Which pressure gives Si4GeC5 (R3m) a lattice parameter a of 2.940 Å? The tolerance is 0.001 Å. Runs with rev-vdW-DF2 in Quantum ESPRESSO 7.5 settle this. Only the settings 0, 0.5, 1 and 1.5 GPa are available for runs.

Run one is at 1.5 GPa. It gives 2.933 Å. The value so far is too low. It is known that pressure usually shortens the lattice parameters. The next setting is chosen on the side this points to. That setting is 1 GPa. It gives 2.936 Å.

A linear estimate from the last two runs puts the target near 0.33 GPa. The run is made at 0.5 GPa, the closest setting. The result is 2.939 Å. The result matches the target of 2.940 Å within the tolerance. The search stops after three runs.